We want to know the biaxial strain in the (110) plane at which AgGaS2 (I-42d) has a strain normal to the plane of 0.65 %, to within 0.10 %. The runs below were done with HSE06 in VASP. Keep in mind that runs exist for -1.6, -0.8, +0.8 and +1.6 % only.

We start at +1.6 %, which gives -1.38 %.

Given that the value is too low and that a crystal that is stretched in a plane usually gets thinner across it, the appropriate next setting is -0.8 %. It yields 0.72 %.

This meets the target within the tolerance. In total the search took two runs.

Interpolation between the runs places an exact 0.65 % at about -0.720 %.